### Crystals that contain sulfur: identification of a crystal with a specified Debye temperature

Which of 10 crystals that contain sulfur has a Debye temperature of 339 K, within 5 K? The Debye temperature is calculated with Stillinger-Weber in LAMMPS 22 Jul 2025, one candidate at a time.

For reference, the mean nearest-neighbour distance of each candidate, known from previous calculations, is tabulated here.

```
candidate     structure  mean nearest-neighbour distance (Å)
Zn4HgS5           I-4m2                                2.366
Hg3SeS2           I-4m2                                2.556
Zn3Cd3Se5S         P3m1                                2.478
Cd4HgSe4S           R3m                                2.591
Zn2CdS3            P3m1                                2.364
Zn2Cd2TeSe2S       P3m1                                2.507
Zn3CdTeSe2S          Cm                                2.464
ZnHg3Te3S          Pmm2                                2.597
Cd4HgS5             R3m                                2.527
Zn3Cd3Se2S4        P3m1                                2.431
```

In earlier results for crystals that contain sulfur, the Debye temperature is mostly lower where the mean nearest-neighbour distance is larger. This was taken as a guide for the search among crystals that contain sulfur.

For Zn3Cd3Se2S4, taken first, the Debye temperature is found to be 319 K. Below target, hence a candidate with a smaller mean nearest-neighbour distance: Zn4HgS5 (mean nearest-neighbour distance 2.366 Å) gives 249 K. Contrary to expectation, Zn4HgS5 lies further from the target. So the mean nearest-neighbour distance alone does not decide the outcome, and the search goes on. Since the result is too low, Zn2CdS3 follows, its mean nearest-neighbour distance being smaller at 2.364 Å. It gives 336 K. This result meets the target of 339 K, so the crystal sought has been found, after three runs.